Search over biaxial strain in the (001) plane for a target minimum direct gap of AlB3PN3 (Cm)

Calculations with HSE06@PBE in GPAW were used to find at which biaxial strain in the (001) plane the minimum direct gap of AlB3PN3 (Cm) came to 2.581 eV, within 0.040 eV. Relaxed structures were taken from prior PBEsol calculations. Runs were possible only at 0, +1, +2 and +3 %.

The search began at +2 %, which gave 2.352 eV. The result lay below the target, and a second point was needed to find the direction. At +1 % the value was 2.120 eV.

From the last two runs, a linear estimate placed the target near +3.0 %. The closest setting that could be used was +3 %, where the value was 2.581 eV. Since this lay within the tolerance, the search was complete.

The table below lists all runs described above, in the order in which they were made.

| strain (%) | minimum direct gap (eV) |
|---|---|
| 2 | 2.352 |
| 1 | 2.120 |
| 3 | 2.581 |